## Screening crystals of space group I4/mcm that contain fluorine for a target band gap

Target: a band gap of 4.3 eV, within 0.2 eV. Candidates: 10 crystals of space group I4/mcm that contain fluorine. Method: PBE in GPAW 26.7.0, one candidate per run. Earlier calculations provide the following values of volume per atom.

| candidate | volume per atom (Å³) |
|---|---|
| SrPdF4 | 15.838 |
| AlTlF4 | 14.659 |
| NaHF2 | 10.351 |
| PdPbF4 | 16.342 |
| AgAuF4 | 15.845 |
| CsAgF3 | 18.953 |
| CsPbF3 | 23.146 |
| KGaF4 | 15.857 |
| BaPdF4 | 18.107 |
| LiHF2 | 8.108 |

For crystals of space group I4/mcm that contain fluorine, volume per atom and band gap mostly move in opposite directions in earlier results. A larger volume per atom therefore suggests a smaller band gap.

The search begins with CsAgF3, which gives 0.0 eV. Since the value is too low, we try NaHF2. Its volume per atom of 10.351 Å³ is smaller. The result is 6.8 eV. The last two results suggest, by a linear estimate, a volume per atom of about 13.514 Å³. AlTlF4 is closest among those left, at 14.659 Å³. It yields 4.2 eV. This is the crystal sought. In total, three runs were made.